This search looks for the share of Cl replaced by F at which the mean nearest-neighbour distance of NaCl (rock salt) comes to 2.527 Å, within 0.030 Å. Each run uses PET-OMat-S in UPET. Only the values 0, 25, 50, 75 and 100 % can be sampled in the calculations.

The search begins at 25 %, which gives 2.761 Å.
Too high so far. To find the direction, a second run is made at 0 %, giving 2.847 Å.
The last two runs, joined by a straight line, point to about 93 %. At 100 %, the nearest available setting, the result is 2.347 Å.
A straight line through the last two runs reaches the target at about 64 %. The nearest available setting is 75 %, which gives 2.523 Å.
This meets the target of 2.527 Å within the tolerance. The search ends.